The question here is which biaxial strain in the plane normal to [111] brings the volume per atom of TiPt3 (Cu3Au type) to 15.17 Å³, within 0.03 Å³. We answer it with PBE calculations in the unnamed code. Only -2.5, -2, -1.5, -1 and 0 % are available as settings for the runs.

The first run, at 0 %, gives 15.39 Å³. The value so far is too high. Since stretching a crystal usually gives it more volume, the next setting to try is -1.5 %, which gives 15.09 Å³. The linear estimate from the last two runs is about -1.10 %. The nearest setting to that is -1 %, and the run there gives 15.19 Å³. That is close enough, and the search ends.